Finding the pressure at which MnGa2SiO6 (P-6m2) reaches a chosen volume per atom

We want to find the pressure at which MnGa2SiO6 (P-6m2) has a volume per atom of 10.366 Å³, within 0.050 Å³. The runs are done with PBEsol, using VASP 6.6.1. It is worth stating the constraint explicitly: the only settings available for runs are 0, 3, 6 and 9 GPa.

The first calculation is done at 0 GPa. It gives 10.449 Å³. The value so far is too high. Since pressure lowers the volume per atom, the next setting should lie on the side this indicates, and so we take 6 GPa, which gives 10.024 Å³. The target lies between the results at 0 GPa and 6 GPa, so we try 3 GPa, which lies between them. It gives 10.215 Å³. Between the neighbouring settings 0 GPa and 3 GPa the result passes the target of 10.366 Å³, yet neither run falls within the tolerance. The best we have is 0 GPa, which gives 10.449 Å³. If we interpolate linearly, the target corresponds to about 1.1 GPa.